## Minimum direct gap of Si2GeSnO8 (Cmmm) as a function of pressure

For Si2GeSnO8 (Cmmm), the pressure is to be found at which the minimum direct gap equals 4.841 eV to within 0.050 eV. The question is answered by calculations with HSE06@PBE, using GPAW. The structures used here were obtained beforehand by relaxation with PBEsol. No settings other than 0, 5, 10, 15 and 20 GPa were considered in the calculations.

The search is started at 0 GPa, where 4.464 eV is obtained.

A value that was too low was obtained in the first run, which used one of the two extreme settings. The remaining candidates all lay on one side, and 5 GPa was taken next. The result was 4.739 eV.

The last step did not go far enough, although in the right direction. The next run is made at 15 GPa, yielding 5.244 eV.

Since the target falls between the results at 5 GPa and 15 GPa, the next run is made at 10 GPa, between the two. It yields 4.998 eV.

No setting met the tolerance. The target 4.841 eV lies between the results for the neighbouring settings 5 GPa and 10 GPa, but neither result falls within the tolerance. The closest result, 4.739 eV, was obtained with 5 GPa. A linear interpolation between the two results reaches the target at about 7.0 GPa.